The task is to find the pressure that puts the density of Ge5Sn (Cm) at 5.825 g/cm³, with a tolerance of 0.008 g/cm³. We calculate with LDA, using CP2K 2026.2. The available settings are 0, 0.5, 1, 1.5 and 2 GPa. There are no runs at any other setting.

The first calculation, at 0 GPa, yields 5.660 g/cm³. The value so far is too low. Since pressure raises the density, the next setting to try is 1 GPa, on the side that this points to. It gives 5.744 g/cm³. A linear estimate from the last two runs gives about 1.96 GPa. The closest available setting is 2 GPa, and it gives 5.824 g/cm³. This lies within the tolerance of the target, and the search is done.

Written out in one place, the runs above in the order they were made:

\begin{tabular}{lr}
\hline
pressure (GPa) & density (g/cm³) \\
\hline
0 & 5.660 \\
1 & 5.744 \\
2 & 5.824 \\
\hline
\end{tabular}